Search for a target transverse speed of sound among crystals of space group P6/mmm

The aim was to find which of 13 crystals of space group P6/mmm has a transverse speed of sound of 1.037 km/s, within 0.100 km/s. Candidates were calculated one after another using MACE-MPA-0 in MACE 0.3.16. The following table reports, for each candidate, the volume per atom obtained in earlier calculations.

| candidate | volume per atom (Å³) |
|---|---|
| YSc3B8 | 10.47 |
| In2Ni3Au | 17.22 |
| In2Ni3Sb | 17.52 |
| Al2Mo | 15.03 |
| ZrCo6Si6 | 12.05 |
| GaIr3Ge2 | 17.12 |
| TiCu2 | 13.58 |
| GaCo3Ge2 | 13.93 |
| HfB2 | 9.98 |
| ThNi2 | 18.33 |
| GaRh3Ge2 | 16.84 |
| LaRu3As2 | 17.77 |
| HfCo3P2 | 11.84 |

For crystals of space group P6/mmm, earlier results indicate that the transverse speed of sound is mostly lower where the volume per atom is larger. The choice of candidates follows this trend.

The first calculation, for HfB2, gave 4.537 km/s. With the result above the target, we turned to LaRu3As2, whose volume per atom of 17.77 Å³ is larger. It yielded 2.826 km/s. The value was too high. The next candidate, ThNi2, has a larger volume per atom of 18.33 Å³, and it gave 1.021 km/s. It is therefore the crystal that was looked for. The search required three runs.